Sought here is the biaxial strain in the (001) plane at which MnFe2 (Fmmm) attains a volume per atom of 10.628 Å³, within 0.060 Å³, as calculated with PET-OMat-S in UPET. Runs are restricted to -4.5, -3, -1.5 and 0 %, and no intermediate settings can be computed.

At -3 %, the first run gives 10.766 Å³. Because stretching a crystal usually gives it more volume, a value that is too high calls for a move toward -4.5 %. The run there gives 10.458 Å³. Although 10.628 Å³ lies between the results for -4.5 % and -3 %, two neighbouring settings, neither is within the tolerance, and the search stops without a match. The nearer is -3 %, giving 10.766 Å³. Linear interpolation between them reaches the target at about -3.7 %.